### Searching among crystals that contain lead for a crystal with a given effective electron mass

I want to find, among 13 crystals that contain lead, one with an effective electron mass of 0.28 mₑ within 0.02 mₑ. Each candidate is calculated separately with revTPSS in VASP 6.6.1. I did not relax the structures again, as this had been done beforehand with r2SCAN.

I start from the band gaps found in earlier calculations, listed here for each candidate.

```
candidate,structure,band gap (eV)
Ba2TiPbO6,P4/mmm,0.92
Si2GePbO8,P3,2.12
Ba2TiPbO6,Pmm2,0.44
SrCaHfPbO6,F-43m,2.81
Cd4Pb2Se3S3,P3m1,1.41
ZnPb2Te2Se,P3m1,0.56
GaPbBO4,Pnma,3.26
ZnSn2PbO6,R3,0.98
BaSn2PbO6,P4/mmm,1.40
Sr2HfPbO6,Fm-3m,2.76
Cs2SnPbBr6,Fm-3m,1.14
CdPbSe2,R-3m,0.57
BaScNbPbO6,R3,2.89
```

Among crystals that contain lead, a larger band gap has mostly gone with a larger effective electron mass in earlier results, and this guides my choice. I start with SrCaHfPbO6, whose effective electron mass comes out as 0.31 mₑ. The value is too high, so the next candidate is Sr2HfPbO6, with a smaller band gap of 2.76 eV. It yields 0.31 mₑ. The result is above the target. Next I try Si2GePbO8, whose band gap is smaller (2.12 eV), and obtain 0.84 mₑ. With Si2GePbO8 I went further from the target, contrary to the rule of thumb. The band gap alone does not decide the matter, and I go on. To bring the value down I need a smaller band gap, so I calculate Ba2TiPbO6 (Pmm2) (0.44 eV) and find 0.28 mₑ. The result is within the tolerance, so this is the crystal I wanted.